Calculations with revPBE+SOC, run in GPAW, are used to locate the pressure at which the minimum direct gap of SnC (zinc blende) comes to 0.77 eV, with a tolerance of 0.02 eV. Before these calculations, all structures were relaxed with PBE. Calculations are available at 0, 4, 8 and 12 GPa and at no other settings.

At 0 GPa, the starting point, the result is 0.59 eV. The first run was placed at one end of the range of settings, and its result came out too low. Only settings on one side are left to try, so the search moves to 8 GPa, which gives 0.90 eV. A straight line through the last two runs reaches the target at about 4.6 GPa. The nearest available setting is 4 GPa, which gives 0.76 eV. With this result inside the tolerance, the search stops here, having taken three runs.